This search looks for the strain along [0001] under uniaxial stress that brings the volume per atom of Zn2Cd2SeS3 (P3m1) to 23.150 Å³, with a tolerance of 0.007 Å³, using PBE+D4 calculations run in VASP. The calculations are restricted to the following settings: 0, +0.5, +1 and +1.5 %.

The initial setting is +1 %, and it gives 23.198 Å³. With the value too high, the choice of the next setting follows from the fact that stretching a crystal usually gives it more volume. Accordingly, +0.5 % is tried next, and it yields 23.153 Å³. This is within the tolerance, and the search ends with two runs in total.